### Finding the volume per atom that gives TaN (zinc blende) a chosen pressure

For TaN (zinc blende), the question is which volume per atom gives a pressure of -24.6 GPa within 1.0 GPa. It is answered with PBE calculations, run in VASP 6.6.1. Calculations can be run only at the settings 8.712, 9.927, 15.46 and 15.768 Å³, so the answer has to be taken from among these values.

The search starts at 9.927 Å³, with a result of 143.0 GPa.

It is known that a smaller volume means a higher pressure. As the value obtained so far is too high, the search moves to 15.46 Å³, and the result there is -25.3 GPa.

The target, -24.6 GPa, is reached within the tolerance, so the search ends.